The task is to find, among 14 crystals of space group Pm-3m that contain nitrogen, a crystal whose elastic constant C44 is 139.70 GPa, to within 5.00 GPa. Each candidate is calculated in turn with PBE in VASP.

The table below lists the formation energy of each candidate, taken from earlier calculations.

```
candidate	formation energy (eV/atom)
V4CN3	-0.875
Ga3InN4	0.180
ScTi3N4	-1.757
YTi3N4	-1.514
Zr4CN3	-1.587
Zr3InN4	-1.125
Mg3ZnN	-0.326
Hf3CrN4	-1.449
Sc3InN	-1.125
V3InN4	-0.349
ZrHf3N4	-1.751
PdCu3N	0.111
GaCd3N	0.503
Ni4N	0.090
```

Earlier results for crystals of space group Pm-3m that contain nitrogen show that those with a higher formation energy mostly have a lower elastic constant C44, and this guides the choice of candidates.

The first candidate is ScTi3N4, with an elastic constant C44 of 163.96 GPa. This is too high, so a crystal with a higher formation energy comes next: Hf3CrN4, with -1.449 eV/atom. It gives 130.93 GPa. A linear estimate from the two most recent results suggests a formation energy of roughly -1.531 eV/atom. The closest candidate left is YTi3N4, at -1.514 eV/atom, which yields 140.82 GPa. That is close enough to 139.70 GPa, and the search ends with this crystal.